At which biaxial strain in its plane does the minimum direct gap of CdPbO2 (single layer) reach 2.873 eV, within 0.009 eV? PBEsol calculations in VASP 6.6.1 answer this. Runs can be done only at -2, -1, 0, +1 and +2 %.

The first run, at -1 %, gives 2.766 eV.
The value falls short of the target. To find the direction, a second run is made at 0 %. It gives 2.816 eV.
The linear estimate from the last two runs is about +1.1 %, so the next run is at +1 %, the closest available setting: 2.852 eV.
A straight line through the last two results points to roughly +1.6 %. We take +2 %, the nearest setting available, and get 2.874 eV.
The result is close enough to 2.873 eV, and the search ends here.